My aim is a crystal among 9 crystals with the Heusler structure that contain tin with a density of states near the Fermi level of 0.22 states/eV per atom, give or take 0.01 states/eV per atom. I run r2SCAN+rVV10 calculations in VASP for one candidate after another. Before choosing, I collected the mean nearest-neighbour distance of each candidate from earlier calculations, as shown in the following table.

| candidate | mean nearest-neighbour distance (Å) |
|---|---|
| LiAg2Sn | 2.85 |
| CuPd2Sn | 2.71 |
| Ni2CuSn | 2.56 |
| LiIr2Sn | 2.66 |
| CuAu2Sn | 2.83 |
| HfNi2Sn | 2.69 |
| Ni2AuSn | 2.65 |
| NiAg2Sn | 2.78 |
| Ni2PdSn | 2.61 |

Earlier results for crystals with the Heusler structure that contain tin show that those with a larger mean nearest-neighbour distance mostly have a lower density of states near the Fermi level, and I used this to guide my choice. First I calculated HfNi2Sn, and the density of states near the Fermi level is 0.49 states/eV per atom. Above target, so the next candidate is LiAg2Sn, with a larger mean nearest-neighbour distance of 2.85 Å. It gives 0.22 states/eV per atom. This crystal is the one that matches the target of 0.22 states/eV per atom, so the search is complete.